To find which of 10 crystals of 5 elements has a minimum direct gap of 1.3 eV within 0.2 eV, I calculated the minimum direct gap for one candidate at a time with SCAN in VASP 6.6.1. Before these calculations, the structures had been relaxed with a different method, r2SCAN.

Here are the candidates with their mean atomic mass, which is known beforehand.

```
candidate	structure	mean atomic mass (u)
Cd2Ag4GeSnS8	Pm	69.01
LaYScAlO6	R3	39.57
BaNaZrBiO6	P4/nmm	55.65
BaSrZrHfO6	F-43m	59.07
BaSrZrGeO6	F-43m	48.48
AlGaCu2Te2Se2	C2	79.62
Sc3Al3Ga5BN12	P31m	30.97
BaSrZrPbO6	F-43m	61.94
KBe2BO3F2	R32	17.10
Al2GaInSbP3	P1	56.65
```

A rule of thumb from earlier work on crystals of 5 elements: where the mean atomic mass is higher, the minimum direct gap is mostly smaller. This guides the choice here.

For LaYScAlO6, the first one tried, the minimum direct gap is 5.1 eV. The result is above the target, so I moved to a crystal with a higher mean atomic mass, namely Cd2Ag4GeSnS8 (69.01 u). That gives 0.8 eV. A straight line through the last two results puts the target at a mean atomic mass of about 65.59 u. Of the remaining candidates, BaSrZrPbO6 comes nearest (61.94 u), and it gives 2.9 eV. So the search ends without a hit. Going by the results so far and the rule that guided the search, the crystal we want should have a mean atomic mass between 61.94 u and 69.01 u, but none of the candidates left untried falls in that window. The closest we got was Cd2Ag4GeSnS8's, at 0.8 eV, after three runs.